We look for the strain along [100] under uniaxial stress that brings the transverse strain of VNiPt (Imm2) to 0.567 %, allowing a deviation of 0.060 %. Each run uses PBEsol in VASP 6.6.1. Runs are possible at -2, -1, +1 and +2 % and at no other setting.

Starting at +2 %, we obtain −0.636 %. The value so far is too low. Since a crystal that is stretched in one direction usually shrinks across it, the next setting to try is +1 %, which gives −0.307 %. The linear estimate from the last two runs is about −1.7 %. The closest setting we can use is −2 %, and there the result is 0.576 %. This is within the tolerance of the target, so the search ends here.